Out of 13 crystals that contain silicon, which one has a band gap of 6.17 eV, to within 0.30 eV? I calculated the candidates one by one with r2SCAN in VASP. For the structures themselves, a relaxation with LDA was done first, and these calculations start from it.

The mean atomic mass is already known for every candidate, as listed below.

```
candidate   structure  mean atomic mass (u)
Zn4Si3GeN8        P-4                 33.15
Pd2Si        P6_3/mmc                 80.31
HfSiGeSnO8      I-4m2                 43.83
ZrHfSiO6           P2                 43.75
SiO2           P6_222                 20.03
SiC         rock salt                 20.05
Si3Sn2Pb3        P3m1                117.91
Ga2Cd3SiO8         Cm                 45.20
SiO2         P4_12_12                 20.03
Sc2Cd3SiO8         Cm                 41.66
PdIr3Si3Ge         Pm                105.00
Be2SiSnN4        Ama2                 27.61
CoNi2IrSi8       C2/m                 49.43
```

Earlier results show that, for crystals that contain silicon, those with a higher mean atomic mass mostly have a smaller band gap. The choice of candidates follows this.

1. I started with CoNi2IrSi8, whose band gap comes out as 0.00 eV.
2. The value is below the target. A crystal with a lower mean atomic mass is needed, so I took SiO2 (P6_222) (mean atomic mass of 20.03 u), and it gives 6.29 eV.

With this result the crystal counts as a match for 6.17 eV, and no further candidates need to be checked.